Searching crystals that contain lutetium for a target band gap

Among 15 crystals that contain lutetium, one with a band gap of 1.0 eV, within 0.2 eV, is sought. Candidates are calculated one at a time with LAK in VASP. The following values of volume per atom for the candidates come from earlier calculations.

| candidate | structure | volume per atom (Å³) |
|---|---|---|
| LuYH6O6 | P-6 | 8.568 |
| La2LuAlO6 | C2/m | 13.100 |
| LuN | rock salt | 13.501 |
| LuNbO4 | P-4m2 | 11.655 |
| LuRu2Si2 | I4/mmm | 16.423 |
| LuIr | CsCl type | 19.230 |
| LuYAl2O6 | P4/mmm | 10.041 |
| LuYO3 | P3m1 | 13.505 |
| LuSiO | R-3m | 16.607 |
| LuNiSb | half-Heusler | 20.895 |
| LuTaO4 | P2/c | 12.237 |
| LaLuAl2O6 | Imm2 | 10.669 |
| LuYF6 | P2/m | 14.130 |
| Lu2ScInN4 | I-4m2 | 13.101 |
| LuPtSb | half-Heusler | 23.636 |

Within crystals that contain lutetium, volume per atom and band gap mostly move in opposite directions in earlier results, with a larger volume per atom giving a smaller band gap. This guides which candidate comes next. LuYO3 comes first. Its band gap is 4.8 eV. Too high, so the search moves to a larger volume per atom. LuNiSb, at 20.895 Å³, gives 0.4 eV. A straight line through the last two results puts the target at a volume per atom of about 19.887 Å³. Of those left, LuIr comes nearest (19.230 Å³), and it gives 0.0 eV. Against expectation, the value for LuIr moves off target. Other factors besides volume per atom play a part, and the search goes on. Since the value is too low, LuSiO follows, with its smaller volume per atom of 16.607 Å³. The result is 1.1 eV. Its result matches the target of 1.0 eV within the tolerance, and the search stops after four runs.